### Biaxial strain in the (0001) plane as a control on the elastic constant C33 of Al2GaN3 (P3m1)

This section traces a search for the biaxial strain in the (0001) plane at which the elastic constant C33 of Al2GaN3 (P3m1) equals 476.1 GPa, within 5.0 GPa, based on PBEsol calculations performed in Quantum ESPRESSO. It should be kept in mind that the calculations were restricted to -3, -2, -1 and 0 %.

The search opens with a run at 0 %, which gives 422.7 GPa. With the extreme setting already giving too low a value, the search can only proceed in one direction. The next run therefore uses -1 %, and the value it gives is 442.3 GPa.

The last two runs, joined by a straight line, point to roughly -2.7 %. At -3 %, the closest setting available, the value is 486.4 GPa. The runs at -3 % and -1 % enclose the target. A calculation at -2 %, between them, gives 463.7 GPa. It is not possible to reach 476.1 GPa within the tolerance with the available settings. The two neighbouring settings -3 % and -2 % give results on either side of it, the closer being -3 % at 486.4 GPa. Taking a straight line between them, the target would correspond to about -2.5 %.

The runs discussed so far are gathered below, arranged in the sequence in which they were performed.

| strain (%) | C33 (GPa) |
|---|---|
| 0 | 422.7 |
| -1 | 442.3 |
| -3 | 486.4 |
| -2 | 463.7 |